Setting the ionisation energy of SiGe (zinc blende) with the thickness of a hydrogen-capped film with (110) faces: a worked example

Here is our question. At which thickness of a hydrogen-capped film with (110) faces does the ionisation energy of SiGe (zinc blende) reach 5.06 eV, within 0.02 eV? We answer it with PBE calculations in CP2K 2026.2. Before these calculations, the structures were relaxed. The method used for that step was PBEsol. Keep in mind that only a few settings are available. They are 3.9, 5.9, 7.9 and 9.8 Å.

At 7.9 Å, the first calculation yields 4.66 eV. The target is higher than this. With only one run, the direction is unknown. So we also calculate at 5.9 Å, which yields 4.79 eV.

The last step went the right way. It did not go far enough. So we continue to 3.9 Å, which gives 5.07 eV. This is within the tolerance. So the search stops here.